At which biaxial strain in the (001) plane does the mean nearest-neighbour distance of SiC3 (P-4m2) reach 1.7152 Å, within 0.0020 Å? We answer this with PBEsol calculations in Quantum ESPRESSO. Runs are restricted to 0, +1.5, +3 and +4.5 %, and no other settings can be requested.

The first run, at 0 %, gives 1.6847 Å.
Stretching a crystal usually moves its atoms apart. With the value so far too low, the search continues at +1.5 %, which yields 1.7001 Å.
A linear estimate from the last two points puts the target near +3.0 %. We run at +3 %, the closest setting, and get 1.7156 Å.
This matches the target of 1.7152 Å within tolerance. The search stops after three runs.

The runs discussed on this page are summarised in the table below, in the order they were made.

```
strain (%),mean nearest-neighbour distance (Å)
0,1.6847
1.5,1.7001
3,1.7156
```